The elastic constant C44 of crystals of three elements: finding a suitable crystal

Among 13 crystals of three elements, we seek one whose elastic constant C44 is 105 GPa, to within 4 GPa. Each candidate is calculated in turn with PET-MAD-S 1.6, using UPET 0.3.1. Earlier calculations provide the volume per atom for every candidate. These values are collected below.

```
candidate          volume per atom (Å³)
NaIn5S8 (F-43m)                  23.507
GeSn5N8 (I-4)                    14.359
Ti4CN2 (I4/mmm)                  10.990
SiSn2Pb (P3m1)                   32.645
Zr2TiSi2 (P4/mbm)                17.715
Al2CuRh (P3m1)                   13.964
LiGaS2 (P3m1)                    19.996
WSi3C4 (P3m1)                    10.877
LaAlHg2 (Heusler)                24.036
Na2Hf3Cl8 (R3m)                  23.251
HfTiH4 (R-3m)                     7.965
Ba2HF3 (R3m)                     19.880
Cu2AgSb (P3m1)                   17.135
```

For crystals of three elements, earlier results indicate that the elastic constant C44 is mostly lower where the volume per atom is larger. The choice of candidate is guided accordingly.

Starting with GeSn5N8, we obtain 82 GPa.

The value lies below the target, which points to a crystal with a smaller volume per atom. For WSi3C4, with 10.877 Å³, the result is 103 GPa.

The result matches the target of 105 GPa within the tolerance, so this is the crystal we were looking for.